### Finding a crystal with a given band gap among crystals that contain nitrogen

Here it is shown how one of 10 crystals that contain nitrogen can be found with a band gap within 0.100 eV of 4.044 eV. Each calculation is made with HSE03 in the unnamed code and covers a single candidate. Before these calculations, the crystal structures had been relaxed with LDA. Each candidate has a known mean atomic mass, and these values are listed in the following table.

| candidate | structure | mean atomic mass (u) |
|---|---|---|
| ScGa2N3 | P3m1 | 37.7 |
| GaAlN2 | P-4m2 | 31.2 |
| Lu3GaInN5 | R3m | 77.9 |
| Ga2InN3 | P3m1 | 49.4 |
| AlGa2N3 | P6_3mc | 34.7 |
| Al3GaInN5 | R3m | 33.6 |
| MgGeN2 | R3m | 31.2 |
| Sc3GaInN5 | R3m | 38.9 |
| Ga2BiN3 | P3m1 | 65.1 |
| MgSnN2 | R3m | 42.8 |

In earlier results for crystals that contain nitrogen, crystals with a higher mean atomic mass mostly showed a smaller band gap. Candidates are therefore picked with this trend in mind.

A value of 0.663 eV is obtained for MgSnN2, the first candidate. This result is too low, so a crystal with a lower mean atomic mass is chosen next: GaAlN2, whose mean atomic mass is 31.2 u. It gives 4.109 eV. This result lies within the tolerance, and the search among the crystals is stopped here after two runs.